The target is an effective hole mass of 1.58 mₑ, with a tolerance of 0.07 mₑ. We compute candidates from 15 crystals of space group Cm one after the other, using PBEsol in GPAW 26.7.0. We take the minimum direct gap of each candidate from earlier calculations and collect it in the table below.

```
candidate      minimum direct gap (eV)
AlIn3As2P2                        0.53
ZnCd4SeS4                         0.92
Zn3HgTe4                          0.64
Cs3Bi7Se12                        0.53
Al2In3As2P3                       0.91
YScC3N6                           2.23
ZnBeTeS                           1.79
Tl2Ge2I3Br3                       0.54
Mn2CuBiSe4                        0.72
Al2InP3                           1.72
Ba4Y2ScSbSe10                     1.15
Zn3SnO4                           1.47
AlIn5P6                           0.89
TaNb2VO10                         1.07
ZnCd6S7                           1.06
```

Among crystals of space group Cm, a larger minimum direct gap mostly goes with a larger effective hole mass, according to earlier results. We use this to pick the next candidate.

The search opens with AlIn3As2P2. Its effective hole mass is 0.11 mₑ. This is too low, so we take a crystal with a larger minimum direct gap next: Zn3SnO4, whose minimum direct gap is 1.47 eV. It gives 1.60 mₑ. With its value inside the tolerance around the target of 1.58 mₑ, this crystal completes the search after two runs.